The question is which strain along [001] under uniaxial stress brings the minimum direct gap of Si2Ge3Sn (Imm2) to 0.26 eV within 0.01 eV. I calculate this with optB88-vdW in CP2K 2026.2. I could only run the calculations at -1, -0.5, 0 and +0.5 %.

My first run is at 0 % and yields 0.19 eV. This is below the target, and one run does not show which way to move. A second run at −0.5 % gives 0.23 eV. Drawing a straight line through the last two results, I expect the target at about −0.87 %. At −1 %, the nearest setting, I get 0.26 eV. It meets the target of 0.26 eV within the tolerance, so I made no further runs.